Goal: find a crystal among 11 films with (10-10) faces with an electron affinity of 1.00 eV ± 0.20 eV. Each candidate gets its own PBE0@PBE run in GPAW 26.7.0. These runs start from structures that PBEsol had already relaxed. Here is the band gap for each candidate, taken from earlier calculations.

| candidate | crystal structure | film | band gap (eV) |
|---|---|---|---|
| Ga2SbAs(10-10) | – | 8 Å, As at the surface | 1.9 |
| KMgSb(10-10) | P6_3mc | 4.2 Å | 2.2 |
| InN(10-10) | – | 12 Å, In at the surface | 1.2 |
| K2Sn2SbAs(10-10) | – | 7 Å, Sb at the surface | 1.4 |
| BeO(10-10) | wurtzite | 9.3 Å | 8.0 |
| SiC(10-10) | wurtzite | 5.3 Å, H-capped | 5.1 |
| GaIn3N4(10-10) | – | 12 Å, Ga at the surface | 1.5 |
| CdS(10-10) | wurtzite | 14.3 Å | 3.0 |
| CdPbS2(10-10) | R-3m | 3.5 Å | 2.0 |
| ZnS(10-10) | wurtzite | 9.8 Å | 4.3 |
| CsMgCl3(10-10) | P6_3/mmc | 6.2 Å | 7.1 |

Guide for the choice: in earlier results for films with (10-10) faces, those with a larger band gap mostly have a smaller electron affinity. First candidate: CdS(10-10). Its electron affinity comes out at 3.94 eV. Too high. Going to a larger band gap, I picked CsMgCl3(10-10) (7.1 eV), which gives 0.56 eV. That's too low, so next is a crystal with a smaller band gap: SiC(10-10), at 5.1 eV. It gives 0.95 eV. That is the one. Finished after three runs.